The question is at which biaxial strain in the (001) plane the band gap of ZrHf2VO8 (Cmmm) reaches 1.550 eV, within 0.007 eV. Calculations with PBEsol+U in ABINIT 10.8.3 answer it. The input structures had been relaxed with r2SCAN. Runs are available only at -3.6, -2.4, -1.2 and 0 %.

The search starts at 0 %. The result is 1.410 eV. The starting setting was the most extreme one available. Its value fell short of the target. Settings on the far side do not exist, so the search moved the other way. With -1.2 %, the value is 1.453 eV. A straight line through the last two runs reaches the target at about -3.9 %. The nearest available setting is -3.6 %. It gives 1.547 eV. The target of 1.550 eV is reached within the tolerance. The search ends here after three runs.

All runs are listed below in the order they were made.

```
strain (%)  band gap (eV)
0                   1.410
-1.2                1.453
-3.6                1.547
```